The aim is to find, among 15 crystals that contain tellurium, a crystal whose density is 7.975 g/cm³, to within 0.100 g/cm³. Candidates are calculated one after the other using PET-MAD-S 1.6 in UPET 0.3.1. To guide the choice, the mean atomic mass is known for all candidates:

| candidate | structure | mean atomic mass (u) |
|---|---|---|
| InPb4Te5 | I4/mmm | 158.2 |
| GaIn3Te4 | I-42m | 115.6 |
| HgSnTeSe | P4/mmm | 131.5 |
| ZnCd2HgTe2Se2 | Pm | 113.0 |
| Cu2HgSnTe4 | I-4 | 119.6 |
| Zn3CdTe4 | P3m1 | 102.4 |
| Mg4PbTe4Se | R3m | 89.4 |
| ZnGaInTe4 | I-4 | 108.6 |
| Sn2TeS | P4/mmm | 99.3 |
| Y4P2Te3 | P-43m | 88.9 |
| Ga2Cu2Te3S | C2 | 85.2 |
| MoTeSe6 | P4/mmm | 87.2 |
| SrTe | rock salt | 107.6 |
| GaAgTeSe | Cm | 96.0 |
| Pb2TeSe | Imma | 155.2 |

The choice here is guided by earlier results for crystals that contain tellurium, where a higher mean atomic mass has mostly come with a higher density.

The search starts with Cu2HgSnTe4, which gives 6.537 g/cm³. That is below the target. Next comes Pb2TeSe, with a higher mean atomic mass of 155.2 u, and it gives 7.943 g/cm³. This is the crystal that was being looked for, so the search ends here.